Determination of the biaxial strain in the (0001) plane at which WSeS (P-3m1) attains a specified density

Calculations with PBE+D3(BJ) in VASP are used to establish the biaxial strain in the (0001) plane that gives WSeS (P-3m1) a density of 8.47 g/cm³, to within 0.03 g/cm³. Only the settings -2, -1, 0, +1 and +2 % can be used for runs.

The first run, at 0 %, gives 8.77 g/cm³. So far the value is too high. It is known that stretching a crystal usually lowers its density, and the search is therefore moved to +1 %, where 8.63 g/cm³ results.

A linear estimate from the last two results places the target near +2.1 %. The closest setting available is +2 %, which yields 8.49 g/cm³. The result agrees with the target, 8.47 g/cm³, to within the tolerance. The search is therefore stopped.